The aim of this search is to find the pressure at which the density of Fe2CoNi3Pt2 (Pmmm) reaches 13.256 g/cm³, within 0.040 g/cm³. Each run is a PBEsol calculation in VASP 6.6.1. Calculations are possible at 0, 4, 8 and 16 GPa. Settings in between these values are not covered.

The first run, at 0 GPa, gives 12.821 g/cm³. Because pressure raises the density, and the value so far is too low, the workflow moves to 8 GPa. This run gives 13.232 g/cm³. That is close enough to the target of 13.256 g/cm³, and the search stops after two runs.